The question is which of 11 films with (11-20) faces has an ionisation energy of 7.89 eV, within 0.10 eV. The ionisation energy is calculated one candidate at a time with HSE06@PBE in GPAW. Structural relaxation was done separately, using PBE. The candidates and their band gaps, known from earlier calculations, are shown in the table below.

| candidate | crystal structure | film | band gap (eV) |
|---|---|---|---|
| AlInP2(11-20) | R3m | 4.0 Å | 2.8 |
| ZnCd2SeS2(11-20) | P3m1 | 8.3 Å | 2.6 |
| CaGaGeH(11-20) | P3m1 | 8.3 Å | 1.1 |
| MgZnO2(11-20) | P-6m2 | 8.8 Å | 2.9 |
| LiTaO3(11-20) | R3c | 10.4 Å | 5.3 |
| Cd3SeS2(11-20) | P3m1 | 4.3 Å | 2.9 |
| InGaZnO4(11-20) | R3m | 6.7 Å | 3.1 |
| ZnCdTeSe(11-20) | R3m | 4.4 Å | 2.8 |
| Al2InP3(11-20) | P3m1 | 8.0 Å | 2.1 |
| Zr2Rh2BiSb(11-20) | R3m | 9.0 Å | 0.5 |
| SnPbO2(11-20) | R3m | 3.8 Å | 3.0 |

Within films with (11-20) faces, the band gaps and ionisation energies from earlier results mostly rise together. A larger band gap thus points to a higher ionisation energy. This guides which candidate is tried next.

We start with MgZnO2(11-20). The calculation gives 6.31 eV. The value is below the target. The next candidate needs a larger band gap. LiTaO3(11-20) has 5.3 eV and gives 7.86 eV. This is the crystal that was looked for. No further candidates need to be checked.